To settle which shear strain between [010] and [100] yields a mean nearest-neighbour distance of 2.397 Å for AlGa2In3P6 (Pm), within 0.001 Å, a series of r2SCAN calculations was run in VASP. Runs are available at 0, +2.25, +4.5 and +6.75 % and at no other settings.

The search begins at +2.25 %, where the result is 2.405 Å.

That is too high, but a single run does not reveal which way to go, so a second run follows at +4.5 %. It gives 2.401 Å.

A linear estimate from the last two runs points to roughly +6.8 %, so the next run uses the nearest available setting, +6.75 %, and yields 2.397 Å.

With that, the target of 2.397 Å is met within the tolerance, and three runs turned out to be enough.